Selection of a crystal with a given electron affinity from sheets that contain sulfur

The question is which of 11 sheets that contain sulfur has an electron affinity equal to 4.3 eV to within 0.1 eV. Candidates are calculated one after another with LDA, using VASP. Structures used in these calculations had been relaxed with PBE+D3(BJ). The candidates and their band gap, as obtained in earlier calculations:

```
candidate          form  band gap (eV)
TiSn2S6        2 layers          0.354
WMoS4      single layer          1.795
TiSn4S10       2 layers          0.490
Bi2Te2S        2 layers          0.495
Hf3TeS5    single layer          0.695
MoS2           2 layers          1.151
PtSnSe2S2      2 layers          0.677
NbS2Cl2        2 layers          1.429
WSeS           4 layers          0.726
HfSn2SeS5      2 layers          0.377
HfTeS      single layer          0.000
```

The choice is guided by earlier results for sheets that contain sulfur: in these, the electron affinity is mostly smaller where the band gap is larger. Run 1, Hf3TeS5: 5.3 eV. To lower the result, NbS2Cl2 is chosen, whose band gap is larger (1.429 eV). Its value is 4.3 eV. This crystal is the one sought, and the search ends.